### A search among crystals of space group Cm for a given maximum zone-centre phonon frequency without LO shift

A maximum zone-centre phonon frequency without LO shift of 270.6 cm⁻¹, within 20.0 cm⁻¹, is sought among 9 crystals of space group Cm, calculating the candidates one by one with r2SCAN in the unnamed code.

The candidates and their known mean atomic mass are these:

```
candidate,mean atomic mass (u)
ZrTiPb2O6,64.95
ZnGaAgSe3,79.98
SiSn,73.40
Sc3AlGaN5,30.16
AlGaInN3,42.26
Si7Ge,33.65
ScAl2InO6,30.97
Y2SiGeO7,35.50
Y2HfGeO7,49.18
```

Among crystals of space group Cm, a higher mean atomic mass has mostly come with a lower maximum zone-centre phonon frequency without LO shift in earlier results, which guides the selection.

Starting with Si7Ge, the result is 509.8 cm⁻¹. Too high. Moving to a higher mean atomic mass, the next candidate is AlGaInN3 (42.26 u), which gives 705.6 cm⁻¹. For AlGaInN3, the result departs from the target despite the rule of thumb. The mean atomic mass is evidently not the only factor, and the search proceeds. Since the result lies above the target, the next candidate should have a higher mean atomic mass. The choice is ZnGaAgSe3 (79.98 u), giving 266.3 cm⁻¹. This is the crystal in question, and no further candidates need be examined.